Among 8 crystals of space group P6_3, we look for one whose formation energy comes to -1.7690 eV/atom, allowing 0.0600 eV/atom either way. We calculate the formation energy with r2SCAN in VASP, one crystal at a time.

For each candidate, the mean atomic mass is already available. The table below lists it.

| candidate | mean atomic mass (u) |
|---|---|
| Ge3As4 | 73.9 |
| La3AgGeS7 | 68.5 |
| NaBeAgF4 | 30.8 |
| La3AgSnS7 | 72.3 |
| KNaBeF4 | 21.0 |
| SnSiO4 | 35.1 |
| CsNaBeF4 | 34.4 |
| RbNaBeF4 | 27.6 |

Among crystals of space group P6_3, a higher mean atomic mass mostly goes together with a higher formation energy, as earlier results show. This gives us a useful hint for choosing the next candidate.

To begin, we calculate SnSiO4 and obtain a formation energy of -2.2168 eV/atom. Too low. So the next pick has a higher mean atomic mass. La3AgGeS7, with 68.5 u, gives -1.7832 eV/atom. Because this result is within the tolerance, this crystal is the one we were looking for.